For ZrHfCN (P3m1), we vary the strain along [1-100] under uniaxial stress until the Fermi velocity matches 5.588 ×10⁵ m/s within 0.006 ×10⁵ m/s. All runs use r2SCAN in VASP. The available settings are limited to -2.4, -1.2, 0, +1.2 and +2.4 %.

At 0 %, the first calculation yields 5.551 ×10⁵ m/s. This is too low, and a single run does not show which way to go, so we add a run at -2.4 %. It gives 5.605 ×10⁵ m/s. From a straight line through the two most recent runs, the target lies at roughly -1.6 %. At -1.2 %, the closest available setting, we find 5.590 ×10⁵ m/s. The result meets the target of 5.588 ×10⁵ m/s within the tolerance, so the search stops after three runs.